## Matching a set volume per atom for Si3GeO8 (P-4) by varying the biaxial strain in the (001) plane

This entry records a search for the biaxial strain in the (001) plane that brings the volume per atom of Si3GeO8 (P-4) to 15.666 Å³, with a tolerance of 0.030 Å³. Each run uses PBEsol in VASP. Runs can be carried out at 0, +0.8, +1.6 and +2.4 %, and nowhere in between.

The first run, at +0.8 %, gives 15.486 Å³.

At this stage the result is too low. It is known that stretching a crystal usually gives it more volume, so the search moved to +1.6 %, which gave 15.675 Å³.

The result is within the tolerance, and no further runs are needed.

An interpolation between the runs puts the point of exactly 15.666 Å³ at roughly +1.562 %.